The question here is which of the 12 crystals of space group P6_3mc comes to a minimum optical phonon frequency of 83.4 cm⁻¹, to within 2.0 cm⁻¹. Calculations are done one candidate at a time, with SevenNet-l3i5 in SevenNet 0.13.0.

For each candidate, the bulk modulus is already known from earlier calculations and is given here.

| candidate | bulk modulus (GPa) |
|---|---|
| ZnO | 134 |
| Zn3Te2Se | 47 |
| Mg2Ge3O8 | 146 |
| ZrSiC2 | 143 |
| ScCdGe | 70 |
| MgCd4O5 | 99 |
| TaGaC2 | 244 |
| MgZnSe2 | 48 |
| Mg2Hf3O8 | 126 |
| Mg3Te2Se | 35 |
| LaAuPb | 61 |
| CaCdGeP2 | 41 |

For crystals of space group P6_3mc, earlier results link a higher bulk modulus to a higher minimum optical phonon frequency in most cases, so candidates were chosen with this in mind.

First candidate: Mg2Hf3O8, 58.3 cm⁻¹. As the result falls short of the target, the next candidate has a higher bulk modulus. Mg2Ge3O8 (146 GPa) yields 83.5 cm⁻¹. The result lies within the tolerance, which makes this the crystal being looked for.